Among 11 crystals of space group R-3c, a crystal with an elastic constant C12 of 133 GPa, within 4 GPa, is sought. Calculations with PET-OMAD-S in UPET are carried out for one candidate after another. Earlier calculations provide the volume per atom of every candidate. The values are shown below.

| candidate | volume per atom (Å³) |
|---|---|
| Al2O3 | 8.6 |
| LuBSe3 | 23.7 |
| InBO3 | 10.5 |
| Sc2Se3 | 23.6 |
| Al2S3 | 17.1 |
| Y2Se3 | 27.9 |
| AlBO3 | 7.9 |
| Al2Se3 | 20.4 |
| Zr3C2 | 15.1 |
| NaNO3 | 12.5 |
| CuAu2Sn3 | 21.2 |

Earlier results for crystals of space group R-3c show that those with a larger volume per atom mostly have a lower elastic constant C12. This was used to guide the choice of candidates.

The calculation for the first candidate, Al2Se3, yields 56 GPa. A crystal with a smaller volume per atom is required, as the last value is too low. Al2O3, whose volume per atom is 8.6 Å³, yields 147 GPa. The straight line through the two latest results indicates a volume per atom of about 10.4 Å³. Among those left, InBO3, at 10.5 Å³, is nearest. It yields 134 GPa. The target of 133 GPa is matched within the tolerance by this crystal, and the search was closed after three runs.